Selecting from crystals that contain germanium by band gap

Among 14 crystals that contain germanium, we look for one whose band gap equals 1.643 eV to within 0.070 eV. The band gap is calculated with PBE in SIESTA, one candidate after another. The crystal structures used here had been relaxed beforehand with r2SCAN.

To steer the search we use the mean atomic mass, which is already known for every candidate, as shown in the table below.

```
candidate	structure	mean atomic mass (u)
SiGeSn4As8	Pm	83.92
GeSb2Te4	I-4m2	118.08
ZrHfGe2O6	P4mm	51.10
MgCdSiGeO6	R3	33.34
SiGe15	P3m1	69.85
Pd4Si3Ge2	Amm2	72.80
Si14GeSn	Cm	36.53
MgCdGeSnO6	R3	42.40
Hf3Ge3N8	C2	61.82
MgGeO2	R-3m	32.23
TiGe3O8	C2/m	32.81
TiWGe	P-62m	101.45
Si3Ge5	P3m1	55.93
Al3Pd4Ge	R3	72.41
```

Our choice is guided by earlier results for crystals that contain germanium, in which a higher mean atomic mass mostly went along with a smaller band gap. For the first candidate, SiGeSn4As8, the band gap comes to 0.000 eV. Since the value is too low, the search turns to a lower mean atomic mass, choosing Si14GeSn (36.53 u). It gives 0.297 eV. As the last result is too low, we pick TiGe3O8, whose mean atomic mass of 32.81 u is lower, and find 1.617 eV. Since this is within the tolerance of the target, this crystal is the one we were looking for.